### Volume per atom of LiHF2 (R-3m) as a function of biaxial strain in the (0001) plane

Problem: at which biaxial strain in the (0001) plane does the volume per atom of LiHF2 (R-3m) reach 8.492 Å³, within 0.030 Å³? Calculations with PET-OMat-S in UPET 0.3.1 answer this. The set of settings for which results can be obtained is limited to -2, -1, 0, +1 and +2 %.

At 0 %, the first run yields 8.787 Å³. The value so far is too high. Since stretching a crystal usually gives it more volume, the next run uses -2 %. It gives 8.490 Å³. The result lies within the tolerance, and the search stops here, after two runs.